## Which pressure brings the density of NiAs (NiAs type) to its target value

At what pressure does the density of NiAs (NiAs type) come to 8.200 g/cm³, within 0.030 g/cm³? To answer this, we ran calculations with PET-MAD-S 1.6 in UPET 0.3.1 at a sequence of settings. The set of settings we were able to run comprises 0, 2.5, 5 and 10 GPa and nothing else.

The first run, at 0 GPa, gave 7.907 g/cm³.

The value obtained so far was too low, and since pressure raises the density, the search moved to 5 GPa, which gave 8.181 g/cm³.

Since this is within the tolerance, the search was complete.